We sought the share of As replaced by P at which the density of CaAgAs (P-62m) reached 5.2 g/cm³ to within 0.1 g/cm³, using PBEsol calculations in VASP. The available runs covered 0, 33.3, 66.7 and 100 % and no other settings.

Starting at 66.7 %, we obtained 5.5 g/cm³. Too high, with no direction known from one run: the next run was at 100 % and gave 5.2 g/cm³. The value was within the tolerance, which ended the search.